Tuning the mean nearest-neighbour distance of CaTi2PbO6 (P4/mmm) by pressure

At which pressure does the mean nearest-neighbour distance of CaTi2PbO6 (P4/mmm) come to 2.098 Å, within 0.001 Å? We answer this with calculations using CHGNet 0.3.0 in the chgnet package. The settings available for the runs were 0, 2, 4 and 8 GPa, and no others.

The first run, at 0 GPa, gives 2.114 Å. The value so far is too high. Since pressure usually brings the atoms closer together, the next setting should lie on the side that corrects this, so we try 4 GPa, which gives 2.098 Å. The result is within the tolerance, so the search is complete after two runs in total.